A crystal with the target bulk modulus among crystals of space group I4/mcm

I looked for a crystal among 9 crystals of space group I4/mcm with a bulk modulus of 137.25 GPa, within 6.00 GPa, calculating the bulk modulus for one candidate at a time with HSE06 in the unnamed code. Earlier calculations provide the mean nearest-neighbour distance for each candidate, as listed in the following table.

| candidate | mean nearest-neighbour distance (Å) |
|---|---|
| RuSn2 | 2.7707 |
| CoGe2 | 2.4731 |
| Ir3Ge | 2.5084 |
| Ta2Ni | 2.5561 |
| AlPd3 | 2.5495 |
| Hf2Co | 2.6758 |
| V2Co | 2.3938 |
| CoMo2 | 2.4733 |
| RuGe2 | 2.5398 |

For crystals of space group I4/mcm, earlier calculations show that the bulk modulus mostly falls as the mean nearest-neighbour distance rises: a larger mean nearest-neighbour distance usually comes with a lower bulk modulus. This guided my choice.

The bulk modulus of CoGe2, the first candidate, is 162.66 GPa. The value is above the target. Moving to a larger mean nearest-neighbour distance, I calculated Ir3Ge, whose mean nearest-neighbour distance is 2.5084 Å, and found 322.62 GPa. The result for Ir3Ge moved away from the target, contrary to the rule of thumb, so the mean nearest-neighbour distance is clearly not the only factor. I continued the search from here. Since the result exceeds the target, the next candidate has a larger mean nearest-neighbour distance. I took RuSn2 (2.7707 Å) and obtained 141.32 GPa. For RuSn2, I obtain 141.32 GPa, which satisfies the target after three runs.